The aim is to identify, among 11 single layers, a crystal with an ionisation energy within 0.10 eV of 7.28 eV. The ionisation energy is obtained with HSE06 in VASP for a single candidate at a time. These calculations start from structures that had been relaxed with PBEsol. Earlier calculations provide the band gap for every candidate. These values are given in the following table.

| candidate | band gap (eV) |
|---|---|
| GeS | 1.8 |
| CdPbBr4 | 4.0 |
| Na2O | 1.9 |
| MgSc2Se4 | 2.3 |
| GeBr2 | 3.2 |
| HfPtS4 | 2.1 |
| CuCl | 3.3 |
| CoF2 | 5.1 |
| PtSnSe2S2 | 1.6 |
| NaSbBr4 | 2.7 |
| GePb3I8 | 3.1 |

The choice follows a trend seen in earlier results for single layers, in which a larger band gap mostly goes with a higher ionisation energy.

The first candidate is GeS, for which the ionisation energy comes out as 4.78 eV.

A larger band gap is called for, as the last value was too low. For CdPbBr4, with a band gap of 4.0 eV, the calculation gives 7.33 eV.

Since this result is within the tolerance, the crystal in question is the one looked for.